Looking among crystals of space group P-6m2 that contain nitrogen for a set density of states near the Fermi level

Of 13 crystals of space group P-6m2 that contain nitrogen, one is sought whose density of states near the Fermi level is 0.58 states/eV per atom, within 0.02 states/eV per atom. Runs use optB88-vdW in VASP, one candidate after another.

From earlier calculations, the candidates have the following values of mean nearest-neighbour distance.

| candidate | mean nearest-neighbour distance (Å) |
|---|---|
| VMoN2 | 2.1143 |
| ZrHf3N4 | 2.2713 |
| NbMoN2 | 2.2056 |
| Al2B2SbN3 | 2.1852 |
| NbCrN2 | 2.1198 |
| V2CN | 1.9771 |
| ScV2BrN2 | 2.1148 |
| BSbN2 | 1.9912 |
| ZrMo3N4 | 2.1674 |
| Ti2CN | 2.0497 |
| ZrTi3N4 | 2.1621 |
| ZrNb3N4 | 2.2194 |
| HfNbN2 | 2.2653 |

Among crystals of space group P-6m2 that contain nitrogen, a larger mean nearest-neighbour distance has mostly gone with a lower density of states near the Fermi level in earlier results. The search uses this as a guide, within crystals of space group P-6m2 that contain nitrogen.

1. The search starts with ZrTi3N4, whose density of states near the Fermi level comes out at 0.36 states/eV per atom.
2. Too low. The next candidate should have a smaller mean nearest-neighbour distance, so Ti2CN (2.0497 Å) is tried. It gives 0.38 states/eV per atom.
3. Below the target, so the search moves to a smaller mean nearest-neighbour distance. V2CN, with 1.9771 Å, gives 0.59 states/eV per atom.

The crystal matches the target of 0.58 states/eV per atom, so no further crystals need checking.